For Ta5Si3 (I4/mcm), the biaxial strain in the (001) plane was varied to bring the in-plane stress to -7.7 GPa, within 0.7 GPa. Each run was an r2SCAN calculation in VASP. Calculations could be done only for the settings -1.6, -0.8, +0.8 and +1.6 %, and no values between or beyond these were available.

A first run was made at +1.6 %. It gave 6.7 GPa. At this point the value was too high. From physics, more stretching needs more tensile stress. Following this, +0.8 % was run next and gave 3.5 GPa. A straight line through the last two runs reached the target at about -2.00 %. The nearest available setting was -1.6 %, which gave -7.5 GPa. As this was close enough to -7.7 GPa, the search was finished.